The aim is to find which of 15 crystals that contain platinum has a Fermi velocity of 9.0 ×10⁵ m/s, within 0.2 ×10⁵ m/s. The Fermi velocity is calculated for one candidate at a time, with AM05 in VASP 6.6.1. The table below lists the volume per atom for each candidate. The values come from earlier calculations.

| candidate | structure | volume per atom (Å³) |
|---|---|---|
| PtBi | NiAs type | 22.6 |
| AlAgPtRu | F-43m | 14.5 |
| TiAlCuPt | F-43m | 14.1 |
| TiPtSi2 | Pmmm | 13.8 |
| PtSn2 | fluorite | 22.3 |
| AlCuAgPt | Pmmm | 14.1 |
| AuPt | R-3m | 15.8 |
| MnNiPdPt | Pmmm | 13.2 |
| AlNiAgPt | Pmmm | 13.7 |
| PtSi | zinc blende | 19.4 |
| PtRu | WC type | 14.1 |
| MnAgPtGe | F-43m | 15.2 |
| AgPt | R-3m | 15.5 |
| PtRu | CsCl type | 14.4 |
| Ta2PtRu | I4/mmm | 15.6 |

For crystals that contain platinum, earlier results link volume per atom and Fermi velocity. Those with a larger volume per atom mostly have a higher Fermi velocity. This relation guides the choice.

TiAlCuPt is calculated first. The result is 2.6 ×10⁵ m/s. A result that is too low calls for a larger volume per atom. The candidate PtSn2 has 22.3 Å³. It yields 8.9 ×10⁵ m/s. The result meets the target of 9.0 ×10⁵ m/s within the tolerance. This crystal is the one sought, and the search ends after two runs.